### Finding the biaxial strain in the (001) plane that gives TaNb5Al4Mo6 (C2) a chosen volume per atom

We want the volume per atom of TaNb5Al4Mo6 (C2) to come to 17.01 Å³, within 0.05 Å³, and ask which biaxial strain in the (001) plane achieves this. The answer comes from SevenNet-l3i5 calculations in SevenNet. The choice is restricted to -2.4, -1.2, 0, +1.2 and +2.4 %, since these are the only settings at which a run can be made.

The search opens with a run at 0 %, which gives 16.50 Å³. So far the value is too low. Physics gives a clear hint here: stretching a crystal usually gives it more volume. Following that hint, we move to +1.2 % and obtain 16.77 Å³. A linear estimate from the last two runs puts the target near +2.3 %. The nearest setting we can use is +2.4 %, and it gives 17.04 Å³. The search is finished, since this value is close enough to 17.01 Å³. It took three runs.

Here are all the runs from this section, arranged in the order in which they were performed.

| strain (%) | volume per atom (Å³) |
|---|---|
| 0 | 16.50 |
| 1.2 | 16.77 |
| 2.4 | 17.04 |